The task is to find, among 10 crystals of space group R3m that contain selenium, one with a transverse speed of sound of 2.032 km/s, to within 0.040 km/s. Each candidate is calculated separately with PBEsol in the unnamed plane-wave code.

For each candidate, the mean nearest-neighbour distance is already known from previous calculations:

```
candidate  mean nearest-neighbour distance (Å)
Sn4Te3Se                                  2.97
GeSe                                      2.66
Pb4Te3Se                                  3.07
Zn5Cd2Se7                                 2.46
Hg2TeSe                                   2.69
Ge4Te3Se                                  2.73
Zn3CdSeS3                                 2.37
Hg5Te4Se                                  2.77
Sn4TeSeS6                                 2.62
Zn3HgSeS3                                 2.37
```

Earlier data on crystals of space group R3m that contain selenium show a tendency that helps here. Those with a larger mean nearest-neighbour distance mostly have a lower transverse speed of sound, and the next candidate is chosen accordingly.

The first calculation, for Hg2TeSe, gives a transverse speed of sound of 1.308 km/s.

The value is too low. A smaller mean nearest-neighbour distance should help, so Zn3CdSeS3 (2.37 Å) is next. Its result is 2.407 km/s.

A linear estimate through the last two results gives a mean nearest-neighbour distance of about 2.48 Å. Next is Zn5Cd2Se7, with 2.46 Å, the closest among the remaining candidates. The result is 2.055 km/s.

This crystal meets the target of 2.032 km/s, and the search stops after three runs.